The aim of this search is to find the pressure at which the band gap of BeS (zinc blende) reaches 4.365 eV, within 0.010 eV. Each run is a G0W0@PBE calculation in VASP 6.6.1. The calculations start from structures that were relaxed earlier with PBEsol. The set of settings for which runs can be carried out is fixed to 0, 3, 6, 9 and 12 GPa.

Starting at 0 GPa, the calculation returns 4.436 eV. The first run used the setting at one end of the available range, and its result was too high. Only settings on one side of it remain, so the next run uses 6 GPa, which gives 4.285 eV. The last two results define a straight line that reaches the target at about 2.8 GPa. Since the closest setting available is 3 GPa, the next run uses it and gives 4.358 eV. This result is within the tolerance, so the search ends here.

Each run mentioned above is summarised in the table that follows, in the order it was made.

```
pressure (GPa)	band gap (eV)
0	4.436
6	4.285
3	4.358
```